**Screening crystals that contain bismuth for a target maximum zone-centre phonon frequency without LO shift**

Among 12 crystals that contain bismuth, one with a maximum zone-centre phonon frequency without LO shift of 348.3 cm⁻¹, within 8.0 cm⁻¹, is sought. The maximum zone-centre phonon frequency without LO shift is obtained with PET-OMAD-S in UPET 0.3.1, one candidate per run. Earlier calculations give the mean nearest-neighbour distance for every candidate, as shown in the following table.

```
candidate       structure  mean nearest-neighbour distance (Å)
Zr4Bi4C            I4/mmm                                2.676
AlInBiAs              R3m                                2.578
SrAl2Bi2         P6_3/mmc                                2.826
ZnPd2Bi           Heusler                                2.817
GaGeBiSe4           I-4m2                                2.693
ZrPbBiN              P3m1                                2.449
LiCuRhBi            F-43m                                2.729
BiP                   R3m                                2.742
AuBiS2               P3m1                                2.567
Bi3SbTe3Se3            Cm                                2.931
Al2GaBiAs2           P3m1                                2.503
MgAgBi       half-Heusler                                2.873
```

The candidates are crystals that contain bismuth. For such crystals that contain bismuth, earlier results link a larger mean nearest-neighbour distance with a lower maximum zone-centre phonon frequency without LO shift in most cases. The choice relies on this link.

The first calculation, for BiP, yields a maximum zone-centre phonon frequency without LO shift of 208.8 cm⁻¹. Since the value is below the target, a crystal with a smaller mean nearest-neighbour distance is chosen next. This is AuBiS2 (2.567 Å), which gives 271.1 cm⁻¹. To bring the value up, Al2GaBiAs2 is calculated next, with a smaller mean nearest-neighbour distance of 2.503 Å. It yields 344.7 cm⁻¹. This is within the tolerance. The search ends after three runs with this crystal.